Among 11 crystals of space group P1 that contain phosphorus, the search looks for one with a formation energy of -1.1120 eV/atom, within 0.0100 eV/atom. Each candidate is calculated separately with PET-MAD-S 1.6+D3(BJ) in UPET.

For each candidate, the volume per atom is already known from earlier calculations:

<table>
<tr><th>candidate</th><th>volume per atom (Å³)</th></tr>
<tr><td>Ga2In2Sb2AsP</td><td>27.216</td></tr>
<tr><td>AlGa6InAs4P4</td><td>21.843</td></tr>
<tr><td>Al2Ga8Sb6As3P</td><td>25.656</td></tr>
<tr><td>Al2Ga8Sb6AsP3</td><td>25.055</td></tr>
<tr><td>AlGa3In2AsP5</td><td>22.064</td></tr>
<tr><td>Ga6In6Sb9AsP2</td><td>29.204</td></tr>
<tr><td>AlGa4Sb3AsP</td><td>25.349</td></tr>
<tr><td>Ga6In6Sb9As2P</td><td>29.458</td></tr>
<tr><td>TaNbP2</td><td>15.582</td></tr>
<tr><td>AlGa3In2As5P</td><td>23.753</td></tr>
<tr><td>AlGa3In2As3P3</td><td>22.891</td></tr>
</table>

The choice of candidate follows a trend from earlier results for crystals of space group P1 that contain phosphorus: where the volume per atom is larger, the formation energy is mostly higher as well.

1. The search starts with AlGa4Sb3AsP, which gives -0.3015 eV/atom.
2. With the value too high, TaNbP2 follows, with a smaller volume per atom of 15.582 Å³. It yields -1.1072 eV/atom.

This crystal meets the target of -1.1120 eV/atom, found after two runs.